I looked for the biaxial strain in the (0001) plane at which the minimum direct gap of CdPbI4 (P3m1) comes to 2.052 eV, within 0.010 eV, using PBE+D3(BJ) in the unnamed plane-wave code. The setup allows runs at 0, +1.2, +2.4 and +3.6 % and at no other settings.

I started at 0 %, which gives 2.219 eV.

With the first run at the limit of the range giving a value that was too high, every remaining setting lies on one side of it. Next in line was +2.4 %, which gave 2.050 eV.

This meets the target of 2.052 eV within the tolerance, and the search stops after two runs.

Between the runs, interpolation gives 2.052 eV at about +2.37 %.